We screen 11 single layers for an electron affinity of 1.26 eV, within 0.10 eV, calculating one candidate after another with PBE+D3(BJ) in VASP 6.6.1.

The table lists the band gap of the candidates, taken from earlier calculations.

```
candidate    band gap (eV)
ZrSn3S8               0.75
AlCuI4                0.55
MgH2O2                3.27
NbWS4                 0.00
GaIn5Te3Se3           1.50
NiI2                  0.26
ZrHfSeS3              0.81
GeSnC2                1.49
PtSe2                 1.35
HfS3                  1.05
NaGeI3                2.81
```

Earlier results for single layers show that those with a larger band gap mostly have a smaller electron affinity, which guides the choice.

First, HfS3 is calculated: 4.83 eV. Since the value exceeds the target, MgH2O2 follows, with a larger band gap (3.27 eV) and a result of 1.20 eV. The target of 1.26 eV is met by MgH2O2, at 1.20 eV, after two runs.